Target: a volume per atom of 16.7 Å³, within 0.8 Å³, among 10 crystals that contain gallium. Candidates are calculated one at a time with PBE in VASP.

Candidates and their known mean atomic mass:

```
candidate,mean atomic mass (u)
ScGaCu2O4 (P312),38.2
GaInN2 (P-4m2),53.1
Mn6AlGaC2 (P4/mmm),45.0
GaIn2Sb3 (Imm2),110.8
YSc2GaN4 (R-3m),38.1
Ga3In2As4P (R3m),76.9
Ga3In3Sb4As2 (Cm),99.2
LuSc3Al2Ga2O12 (R3),34.8
Y2Ga9Ni3 (Cmcm),70.1
Ga2In2Sb2AsP (P1),89.8
```

For crystals that contain gallium, earlier results indicate that mean atomic masses and volumes per atom mostly rise together. Candidates are chosen accordingly. The search begins with ScGaCu2O4, which gives 12.3 Å³. Below target. GaInN2, whose mean atomic mass is higher at 53.1 u, gives 13.8 Å³. From a straight line through the last two points, the target corresponds to a mean atomic mass of about 81.9 u. Ga3In2As4P, at 76.9 u, comes nearest among those left and yields 25.5 Å³. Above target. Y2Ga9Ni3, whose mean atomic mass is lower at 70.1 u, gives 16.2 Å³. With a target of 16.7 Å³, this crystal meets the criterion, and no further crystals are needed.